In this exercise, the effective hole mass of 12 crystals of four elements is calculated one at a time with PBEsol in VASP until one comes within 0.050 mₑ of 0.693 mₑ.

Before starting, look at the band gap of the candidates, which earlier calculations provide:

| candidate | structure | band gap (eV) |
|---|---|---|
| Mg2Be4P3N | Cm | 0.553 |
| Y2Sc2Ga3N7 | Imm2 | 0.953 |
| Al2GaIn4As7 | C2 | 0.323 |
| Mg2HgTe2S | P3m1 | 0.616 |
| BaSc2ZrO6 | R32 | 3.026 |
| ZnBeCdSe3 | P3m1 | 1.066 |
| NaZnHBr2 | Pmmm | 1.510 |
| Y6ScInN8 | P2/m | 0.401 |
| YTaSi2O8 | I-4 | 3.422 |
| ZrSiSn2O8 | Cmm2 | 1.984 |
| AlGa2As2P | P1 | 1.189 |
| Sc2AlInN4 | I-4m2 | 1.341 |

The choice is guided by earlier results for crystals of four elements, where a larger effective hole mass is mostly found together with a larger band gap.

The first candidate is Mg2Be4P3N, with an effective hole mass of 0.402 mₑ. That is too low, so the next candidate should have a larger band gap: ZnBeCdSe3, with 1.066 eV. It gives 0.303 mₑ. Contrary to the rule of thumb, the result for ZnBeCdSe3 lies further from the target, which shows that band gap is not all that matters. We carry on. Since the result is too low, we pick a crystal with a larger band gap, namely ZrSiSn2O8 (1.984 eV), and get 1.674 mₑ. From a linear estimate based on the last two results, the target lies near a band gap of 1.327 eV. We take Sc2AlInN4 (1.341 eV) and get 0.663 mₑ. This crystal matches the target of 0.693 mₑ within the tolerance, so it is the one we were looking for.